This section searches 8 crystals that contain titanium for a density of states near the Fermi level of 0.661 states/eV per atom, within 0.030 states/eV per atom. Each candidate is calculated in turn with PBEsol in the unnamed plane-wave code.

For each candidate, the volume per atom is already known from previous calculations. The table collects these values.

```
candidate,volume per atom (Å³)
ZrHfTi2N4 (Cmmm),10.586
YTiSn (P4/nmm),23.276
TiAl3 (Pmm2),15.891
TiCuRuW (P4mm),14.086
Zr3TiN4 (P4/mmm),11.266
TiPtSiGe (Pmn2_1),15.712
TiB (Pnma),10.398
TiTaMo (P3m1),16.297
```

Within crystals that contain titanium, the density of states near the Fermi level is mostly higher where the volume per atom is larger. This rule from earlier results directs the search.

Candidate 1 is Zr3TiN4, with a density of states near the Fermi level of 0.358 states/eV per atom. Too low a value calls for a larger volume per atom. The next candidate is TiPtSiGe, at 15.712 Å³. The result is 0.381 states/eV per atom. The result is too low. So the search turns to a larger volume per atom. The choice is TiTaMo, at 16.297 Å³. Its result is 1.126 states/eV per atom. The result is too high. So the search turns to a smaller volume per atom. The choice is TiAl3, at 15.891 Å³. Its result is 0.663 states/eV per atom. The tolerance is met. The search ends after four runs.